To find the crystal among 14 crystals of space group P-3m1 whose density is 4.841 g/cm³, within 0.400 g/cm³, the candidates were calculated one by one with VASP 6.6.1 at the PBEsol level. Since the mean atomic mass is already available for every candidate, it is given in the following table.

```
candidate  mean atomic mass (u)
V3WAs4                       80
Y3Si2I                       75
TlIr2Ge2                    147
RuRe                        144
LaBiO3                       79
ZrHf2C2N                     81
V4Al2CO                      36
Cs2BrCl                      95
CrNiTe2                      91
Hf5MoC4                     104
CaZn2Sb2                     83
MnAg2N2                      60
RuMo                         99
Ba2ReGeO6                    63
```

Earlier results for crystals of space group P-3m1 show that those with a higher mean atomic mass mostly also have a higher density, and this trend was used to guide the choice of candidates.

1. I started with RuMo, and its density comes out as 11.347 g/cm³.
2. The result is too high, which points to a lower mean atomic mass. The next candidate is therefore V4Al2CO, with a mean atomic mass of 36 u, and it gives 5.170 g/cm³.

This is close enough to the target of 4.841 g/cm³, so this crystal is the one that was sought, found after two runs.